**Finding the pressure that gives CuO (rock salt) the wanted mean nearest-neighbour distance**

Task: find the pressure at which the mean nearest-neighbour distance of CuO (rock salt) reaches 2.072 Å, within 0.003 Å. We answer this with PBE calculations in VASP. Only the settings 0, 4, 8, 12 and 16 GPa can be used for the runs.

The first run is at 0 GPa. It gives 2.123 Å. So far the result is too high. We use a known fact here: pressure usually brings the atoms closer together. This points to 4 GPa, which gives 2.108 Å. A linear estimate from the last two runs gives about 13.6 GPa. The nearest setting available is 12 GPa. There we get 2.082 Å. A straight line through the last two runs reaches the target at about 15.1 GPa. The nearest available setting is 16 GPa. It gives 2.070 Å. That meets the target of 2.072 Å. No more runs are needed.